## Au (fcc): finding the pressure that gives a target elastic constant C12

At which pressure does the elastic constant C12 of Au (fcc) come to 187 GPa, within 2 GPa? This is determined here by calculations with PET-OMAD-S, carried out in UPET. Runs can be performed at 0, 1.5, 3, 4.5 and 6 GPa, and at no settings in between.

The first run, at 0 GPa, gives 153 GPa. The opening run sat at one end of the available settings, and the value it produced was too low. The remaining candidates all lie on one side, so 1.5 GPa comes next. Its result is 160 GPa.

From the last two runs, a linear estimate puts the target at about 7.3 GPa. The closest setting available is 6 GPa, and there the result is 188 GPa. Since this falls within the tolerance, the search is finished.